**Locating the strain along [110] under uniaxial stress at which Ge3N4 (I-43d) attains a target uniaxial stress**

Objective: the strain along [110] under uniaxial stress at which Ge3N4 (I-43d) has a uniaxial stress of -3.251 GPa, to within 0.600 GPa. Method: PBEsol as implemented in Quantum ESPRESSO. Calculations are available only at the following settings: -2.4, -1.2, +1.2 and +2.4 %.

The first setting, +1.2 %, yields 3.247 GPa. It is known that more stretching needs more tensile stress. As the value so far is too high, the search moves to -2.4 %, which gives -6.088 GPa.

Taking the last two results as linear gives about -1.3 % for the target. The nearest available setting is -1.2 %, with -3.068 GPa. This meets the target of -3.251 GPa within tolerance, and the search stops.